Target: an electron affinity of 5.98 eV for ZrSn2S6 (single layer), within 0.01 eV. Variable: biaxial strain in its plane. Method: PBE in CP2K 2026.2. Runs are available only at -1, -0.5, 0, +0.5 and +1 %.

Run 1 at 0 % yields 6.04 eV. Since the value is too high and a single run gives no direction, the next run is at +1 %. Result: 6.09 eV. By a linear estimate the target lies at about −1.20 %. The next run is at the nearest available setting, −1 %: 5.98 eV. The result lies within tolerance. Total: three runs.